The aim is to find, among 10 crystals of space group P-6m2, one whose formation energy equals -0.83 eV/atom within 0.08 eV/atom. Candidates are calculated one at a time with vdW-DF-C09, using SIESTA.

Earlier calculations provide the volume per atom of each candidate, listed as follows.

| candidate | volume per atom (Å³) |
|---|---|
| Al2CuPt | 14.389 |
| MgGa2SiO6 | 10.203 |
| CdGeTeSe | 34.060 |
| Zn7Ag | 13.732 |
| MgSc2SiO6 | 10.756 |
| TaNbP2 | 15.704 |
| In2SeS | 27.772 |
| AlGaIn2S6 | 21.163 |
| CdPbTeSe | 37.499 |
| CdSnTeSe | 35.587 |

The choice of candidates follows a trend from earlier results for crystals of space group P-6m2: a larger volume per atom mostly comes with a higher formation energy. In2SeS is calculated first and gives a formation energy of -0.59 eV/atom. This is above the target, so a crystal with a smaller volume per atom is next: TaNbP2, with 15.704 Å³. It gives -1.03 eV/atom. Linear estimation from the last two results points to a volume per atom of about 21.189 Å³. We take AlGaIn2S6, whose volume per atom of 21.163 Å³ is the closest available, and obtain -0.88 eV/atom. The search is thus complete after three runs, with this crystal as the result.